Which of 9 titanium vacancies in crystals that contain titanium reaches a defect formation energy of 2.3 eV, within 0.5 eV, is settled by calculation. With PBEsol in VASP 6.6.1, the candidates are treated one at a time. The table below lists the outward shift of the neighbours of each candidate, as known from earlier calculations.

| candidate | crystal structure | defect | mean outward shift of neighbours (Å) |
|---|---|---|---|
| HfTi5N6 | P2/m | Ti vacancy (site 3 of 3), cell of 23 atoms | 0.081 |
| HfTiN2 | P4/mmm | Ti vacancy, cell of 31 atoms | 0.091 |
| ZrTiSi4 | Amm2 | Ti vacancy, cell of 29 atoms | -0.091 |
| TiPtSn | half-Heusler | Ti vacancy, cell of 23 atoms | 0.066 |
| CdTiO3 | Imma | Ti vacancy, cell of 39 atoms | 0.126 |
| HfTiO4 | I-4m2 | Ti vacancy, cell of 29 atoms | 0.175 |
| Ti4C3N | Pm-3m | Ti vacancy (next to 4 C and 2 N), cell of 31 atoms | 0.066 |
| Mg2TiSiO6 | R3 | Ti vacancy, cell of 39 atoms | 0.179 |
| HfTi2 | P-3m1 | Ti vacancy (next to 3 Hf and 9 Ti), cell of 23 atoms | -0.039 |

For titanium vacancies in crystals that contain titanium, previous results indicate that the outward shift of the neighbours and the defect formation energy tend to rise together, those with a larger outward shift of the neighbours mostly having a higher defect formation energy. We use this to pick candidates.

The search starts with the Ti vacancy in HfTiO4. Its defect formation energy is 15.8 eV. The result lies above the target. We therefore turn to a crystal with a smaller outward shift of the neighbours, namely the Ti vacancy in HfTi2 (-0.039 Å), and obtain 2.1 eV. The result meets the target of 2.3 eV within the tolerance, and this crystal is the one sought.